Question: which of 11 crystals that contain lead has a formation energy of −0.47 eV/atom, within 0.10 eV/atom? The formation energy is calculated for one candidate at a time with PBEsol in Quantum ESPRESSO. Each candidate's mean atomic mass is already available:

```
candidate    structure  mean atomic mass (u)
Pb2SeS            Pmm2                 131.4
ZrHfTiPb3O9       P3m1                  72.2
LaNbPb2O6       P4/mmm                  74.2
CdFePb2O4         Pmmm                  80.8
HgPb3S4          Pm-3m                 118.8
SrHfSnPbO6      P4/mmm                  68.8
Ge3PbS4             Cm                  69.2
MgPbAs2           P3m1                  95.3
Li4PbSe2I2      P4/mmm                  71.9
Ni3Pt3Pb2        P-4m2                 147.0
TiNi4PbO8        F-43m                  44.1
```

Earlier results for crystals that contain lead show that a higher mean atomic mass mostly goes with a higher formation energy. This guides the choice of the next candidate.

Starting with SrHfSnPbO6, the formation energy comes out as −2.45 eV/atom. Since the value is below the target, Pb2SeS follows, with its higher mean atomic mass of 131.4 u. It gives −0.54 eV/atom. This crystal is the one sought. Search complete.